**Picking one of the crystals that contain indium by its effective hole mass**

The search runs over 9 crystals that contain indium. The target effective hole mass is 0.19 mₑ, within 0.04 mₑ. One candidate at a time gets an AM05 calculation in SIESTA.

The table below lists the band gap for each candidate. These values come from earlier calculations.

```
candidate     structure  band gap (eV)
In2CdSiO6           R-3          1.081
CaIn2Te4            I-4          1.262
AlIn2P3            Imm2          1.437
In5AsP4              Cm          0.425
ScAlGaIn3N6          Cm          1.014
Al5InSb6           P31m          0.914
Mg4GaInAg2S8       Amm2          1.920
AlIn2As3           Imm2          0.404
Al2In3P5          I-4m2          1.302
```

Earlier results for crystals that contain indium show a trend. Those with a larger band gap mostly have a larger effective hole mass. We use this to guide the choice.

First up is CaIn2Te4, which gives 1.09 mₑ.

That is too high. So we want a crystal whose band gap is smaller. We take In5AsP4, with a band gap of 0.425 eV. It gives 0.09 mₑ.

That is too low. So we want a crystal whose band gap is larger. We take Al5InSb6, with a band gap of 0.914 eV. It gives 0.18 mₑ.

That is close enough to the target. This crystal is the one, and it took three runs to find.